My aim was a crystal with a band gap of 3.47 eV, within 0.10 eV, chosen from 14 crystals of space group I-4m2 that contain oxygen. I calculated each candidate's band gap in turn with PBEsol in the unnamed plane-wave code.

For each candidate, the mean nearest-neighbour distance is known from earlier calculations. Here are the values.

| candidate | mean nearest-neighbour distance (Å) |
|---|---|
| MgZn4O5 | 1.97 |
| Ta2Al3N3O4 | 1.97 |
| MgZn2O3 | 1.97 |
| Hf2SiSnO8 | 1.84 |
| CsKOs4O12 | 2.02 |
| Hf2TiSiO8 | 1.78 |
| TaSbO4 | 2.02 |
| NbSbO4 | 2.02 |
| VSbO4 | 1.99 |
| Ta2Bi3N3O4 | 2.15 |
| Hf2GeSnO8 | 1.89 |
| LaNb2AgO7 | 2.03 |
| ZrTiO4 | 1.98 |
| La3Ti2N3O4 | 2.13 |

Earlier results for crystals of space group I-4m2 that contain oxygen show that those with a larger mean nearest-neighbour distance mostly have a smaller band gap, and I used this to guide my choice.

The first candidate is Hf2TiSiO8, and its band gap comes out as 3.80 eV. The value is too high, so the next candidate has a larger mean nearest-neighbour distance: Hf2SiSnO8, at 1.84 Å, giving 3.48 eV. This crystal fits the target of 3.47 eV, and I stopped there after two runs.